At which biaxial strain in the (0001) plane does the effective hole mass of MgSe (wurtzite) reach 0.555 mₑ, within 0.005 mₑ? This is answered with PBE calculations in SIESTA. Calculations can be carried out only at the following settings: -2, -1, 0, +1 and +2 %.

A first run at 0 % yields 0.513 mₑ. This is too low, and one run does not show which way to go, so a second run is made at +2 %. It gives 0.477 mₑ. Next, a linear estimate through the last two runs gives about −2.3 %, so the run is made at −2 %, the nearest available. It gives 0.581 mₑ. Using a straight line through the last two runs, the estimate is about −1.0 %. The nearest setting, −1 %, yields 0.556 mₑ. That result lies within the tolerance, so the search stops here after four runs.